# Identification of a crystal with a target ionisation energy among films with (11-20) faces

Calculations with HSE06+D3(BJ) in VASP 6.6.1 are used to search 9 films with (11-20) faces for one with an ionisation energy of 6.76 eV, within 0.07 eV. Only one candidate is calculated at a time. All structures used here had been relaxed beforehand, with PBEsol.

The band gap of each candidate is known from earlier calculations and is listed in the table below.

| candidate | crystal structure | film | band gap (eV) |
|---|---|---|---|
| GaInAsP(11-20) | P3m1 | 8.1 Å | 2.115 |
| Cd2HgSeS2(11-20) | P3m1 | 6.3 Å | 2.271 |
| CdZnS2(11-20) | P3m1 | 3.9 Å | 3.785 |
| CdHgTeSe(11-20) | R3m | 8.9 Å | 1.565 |
| In2B2SbP3(11-20) | – | 7 Å, Sb at the surface | 0.986 |
| MgGeN2(11-20) | P3m1 | 9.6 Å | 1.973 |
| Al4C3(11-20) | R-3m | 8.3 Å | 1.679 |
| SrCaO2(11-20) | P-6m2 | 6.8 Å | 1.812 |
| HgCdTe2(11-20) | P3m1 | 9.2 Å | 1.888 |

Earlier results for films with (11-20) faces show a tendency for a larger band gap to go with a higher ionisation energy, and this tendency guides the search. The first candidate chosen is MgGeN2(11-20). Its ionisation energy is calculated as 5.62 eV. The value lies below the target. A candidate with a larger band gap is therefore needed, and CdZnS2(11-20), with 3.785 eV, is calculated, giving 6.91 eV. Since the result exceeds the target, the next candidate should have a smaller band gap. Cd2HgSeS2(11-20) is chosen (2.271 eV), and 6.24 eV is obtained. On the basis of the results obtained and the rule used to guide the search, the required crystal is expected to have a band gap between 2.271 eV and 3.785 eV. None of the candidates not yet calculated falls within this interval. The closest value found is that of CdZnS2(11-20), 6.91 eV, and the search is therefore ended after three runs.